The question: which of 14 single layers that contain bromine has a maximum atomic spin moment of 4.306 μB, within 0.090 μB? The maximum atomic spin moment is calculated with PBE in GPAW, for one candidate at a time. We start from known values. Earlier calculations give the mean nearest-neighbour distance listed here for each candidate.

\begin{tabular}{lr}
\hline
candidate & mean nearest-neighbour distance (Å) \\
\hline
VBrN & 2.18 \\
CoNiBr4 & 2.56 \\
CrBr3 & 2.52 \\
VBiBr6 & 2.60 \\
Cr2I3Br3 & 2.61 \\
VIBrO & 2.15 \\
CdCuBr4 & 2.60 \\
VBr3 & 2.55 \\
V2BrClO2 & 2.13 \\
FeBr2 & 2.63 \\
VCrBr6 & 2.53 \\
Cr2I2Br3Cl & 2.52 \\
Cr2IBr3Cl2 & 2.47 \\
MnBr2 & 2.71 \\
\hline
\end{tabular}

Earlier work on single layers that contain bromine helps here. In those crystals, the maximum atomic spin moment mostly rises as the mean nearest-neighbour distance rises. So we pick candidates accordingly.

The first candidate is VCrBr6. Its maximum atomic spin moment comes out at 2.797 μB. A larger mean nearest-neighbour distance should bring the value up. So we try MnBr2, at 2.71 Å. The result is 4.331 μB. So this crystal is the one sought. We stop here.